Question: which of 13 crystals of four elements reaches a Young's modulus of 36.21 GPa, within 8.00 GPa? I answer it one calculation at a time, with MACE-MPA-0 in MACE. I start from the volumes per atom calculated earlier for each candidate.

```
candidate    structure  volume per atom (Å³)
Fe3Co2NiSn6       Cmmm                  17.5
Al4NiCu2Pt      P4/mmm                  13.2
AuBiP2O7            C2                  14.8
Ni2Pt2SiGe       P-6m2                  13.3
SrCa2BiP        P4/mmm                  32.3
Cd6TeSe3S2        P3m1                  29.9
FeCo2Ni2Pd3         Pm                  13.0
La2LuAlO6           Pm                  17.0
Ti2CoPdSi4          Pm                  14.6
Ta4Co2WMo       P4/mmm                  15.6
TaNb4CrN6         P3m1                  10.6
TiNbCN            Pmm2                  10.9
HfNbAl4C6         C2/m                  10.8
```

Previous results for crystals of four elements link volume per atom and Young's modulus. Those with a larger volume per atom mostly have a lower Young's modulus, and I choose on that basis. Ni2Pt2SiGe comes first. It gives 81.61 GPa. That is above the target. Next is La2LuAlO6, with a larger volume per atom of 17.0 Å³. Result: 97.07 GPa. The result for La2LuAlO6 moved away from the target, against the rule of thumb. So the volume per atom is not all that counts. I continue. To bring the value down, Cd6TeSe3S2 is taken next, with a larger volume per atom of 29.9 Å³. It gives 35.76 GPa. This is the crystal I was looking for.